The task is to find the pressure at which the lattice parameter b of Ta3NbCN3 (Cm) reaches 3.22 Å, within 0.01 Å. Calculations with PET-OMAD-S in UPET answer this. Calculations are available only at 0, 3, 6 and 12 GPa.

At 0 GPa, the first run gives 3.26 Å.
A result that is too high calls for a change of setting. The change is chosen because pressure usually shortens the lattice parameters. 3 GPa is taken next. It yields 3.24 Å.
The last two runs define a straight line. It meets the target at about 6.0 GPa. The next run is at 6 GPa, the nearest available setting, and gives 3.22 Å.
This is within the tolerance. The search ends here.